**Pressure needed to reach a target mean nearest-neighbour distance in LaSc2BiO6 (P3m1)**

The task is to find the pressure at which LaSc2BiO6 (P3m1) has a mean nearest-neighbour distance of 2.196 Å, to within 0.001 Å. The calculations use PBE in VASP. The runs were limited to 0, 2.5, 5 and 7.5 GPa, and any answer has to be chosen from among these settings.

The first run, at 0 GPa, gives 2.207 Å. The value so far is too high. Since pressure usually brings the atoms closer together, the next setting to try is 2.5 GPa, which gives 2.202 Å.

A linear estimate from the last two results puts the target near 5.5 GPa. We run the closest available setting, 5 GPa, and obtain 2.196 Å. With 2.196 Å at 5 GPa, the target is met, and we stop after three runs.